**Adjusting biaxial strain in the (0001) plane to reach a target minimum direct gap in SnS2 (CdI2 type)**

A series of PBEsol+D3 calculations in GPAW 26.7.0 was undertaken to establish the biaxial strain in the (0001) plane at which the minimum direct gap of SnS2 (CdI2 type) lies within 0.060 eV of 0.973 eV. Calculations can be carried out only at the following settings: 0, +1, +2 and +3 %.

The initial run was made at 0 % and produced 1.679 eV. The first run used the setting at one end of the range, and its value came out too high. That leaves only the settings on one side, so +1 % is tried next. It gives 1.400 eV. A straight line through the last two runs reaches the target at about +2.5 %. The nearest available setting is +3 %, which gave 0.842 eV. The target is bracketed by the runs at +1 % and +3 %. An intermediate setting, +2 %, gives 1.119 eV. Between the neighbouring settings +2 % and +3 % the result passes the target of 0.973 eV, yet neither setting lies within the tolerance. The nearest result is that of +3 %, namely 0.842 eV. Interpolating linearly, the target would be reached at roughly +2.5 %.